# Crystals of space group Cm selected by their effective electron mass

The aim is to find, among 10 crystals of space group Cm, a crystal with an effective electron mass of 0.12 mₑ, allowing 0.02 mₑ. Calculations with PBEsol in GPAW are done for one candidate after another.

Each candidate's minimum direct gap is known from earlier calculations. These values are shown below.

```json
[
  {"candidate": "Mg2ZnCdS4", "minimum direct gap (eV)": 2.0},
  {"candidate": "ZnCd6S7", "minimum direct gap (eV)": 1.1},
  {"candidate": "Mg2ZnHgS4", "minimum direct gap (eV)": 1.6},
  {"candidate": "Sc3InO6", "minimum direct gap (eV)": 3.7},
  {"candidate": "Al3In3As5P", "minimum direct gap (eV)": 0.7},
  {"candidate": "Mg2Al3InO8", "minimum direct gap (eV)": 3.1},
  {"candidate": "Al6Sb3As2P", "minimum direct gap (eV)": 0.4},
  {"candidate": "Ta2BiPS4O4", "minimum direct gap (eV)": 2.3},
  {"candidate": "Cd5HgSe3S3", "minimum direct gap (eV)": 0.4},
  {"candidate": "Zn3SnO4", "minimum direct gap (eV)": 1.5}
]
```

The choice of candidates is guided by earlier results for crystals of space group Cm, in which a larger minimum direct gap usually came with a larger effective electron mass.

For Cd5HgSe3S3, the first candidate, the calculated effective electron mass is 0.06 mₑ.

That falls short of the target, which points to a larger minimum direct gap. The next candidate is Al3In3As5P (0.7 eV), and it yields 0.06 mₑ.

Being below the target, this result leads us to ZnCd6S7, which has a larger minimum direct gap of 1.1 eV. The calculation returns 0.12 mₑ.

This crystal is therefore the one being looked for, and the search stops.